## Choosing among crystals of two elements by their linear thermal expansion coefficients at 300 K

The task is to find, among 11 crystals of two elements, one whose linear thermal expansion coefficient at 300 K is 19.6 ×10⁻⁶/K to within 0.5 ×10⁻⁶/K. Each candidate is calculated separately with PET-OMAD-S in UPET. The table below lists the bulk modulus of every candidate, taken from earlier calculations.

```
candidate     structure  bulk modulus (GPa)
AlAg             P4/mmm                97.7
VPt                Pmma               247.7
ScP           rock salt                99.0
YNi2        cubic Laves               121.9
LaBi3        Cu3Au type                50.9
LiPd          CsCl type                82.2
Mg2Ge      antifluorite                48.6
TaRh             P4/mmm               234.7
GaRh          CsCl type               187.9
LaGe               Pnma                61.9
Mo3Si             Pm-3n               247.8
```

In crystals of two elements, as earlier results show, the linear thermal expansion coefficient at 300 K is mostly smaller where the bulk modulus is higher. This points to which candidate to take.

First, YNi2 is calculated. The result is 14.5 ×10⁻⁶/K.

Too low. A lower bulk modulus should help, so the next candidate is LaBi3, with a bulk modulus of 50.9 GPa. It gives 24.6 ×10⁻⁶/K.

From a straight line through the two latest results, we expect the target near a bulk modulus of 86.0 GPa. The nearest remaining candidate is LiPd, with 82.2 GPa, which gives 19.9 ×10⁻⁶/K.

Its value matches the target of 19.6 ×10⁻⁶/K within the tolerance, and the search stops after three runs.